I am looking for a crystal among 12 crystals that contain lutetium whose electronic permittivity is 4.65, give or take 0.03. Each candidate is calculated separately with LDA in VASP 6.6.1. Earlier calculations give the band gap for each candidate, as follows.

| candidate | band gap (eV) |
|---|---|
| LaLuO3 (P3m1) | 4.1 |
| LuAlO3 (R32) | 4.2 |
| LuTaSi2O8 (I-4m2) | 3.5 |
| LuGaO3 (R3c) | 3.7 |
| La2LuAlO6 (R-3) | 4.2 |
| LuTaO4 (P-4m2) | 2.3 |
| Lu2MgO4 (I4/mmm) | 3.4 |
| LuYO3 (P3m1) | 4.3 |
| LuTaO4 (I-4m2) | 2.6 |
| Lu2O3 (P-3m1) | 4.5 |
| LaLuAl2O6 (R32) | 4.9 |
| LuAl2GaO6 (R3) | 4.4 |

Earlier results for crystals that contain lutetium show that those with a larger band gap mostly have a lower electronic permittivity. This relation guides the choice among the candidates. The first calculation, for Lu2O3, gives an electronic permittivity of 4.40. The value lies below the target, which points to a smaller band gap. The next candidate is LaLuO3, with 4.1 eV, and it yields 4.63. This is the crystal I was looking for, so the search ends here.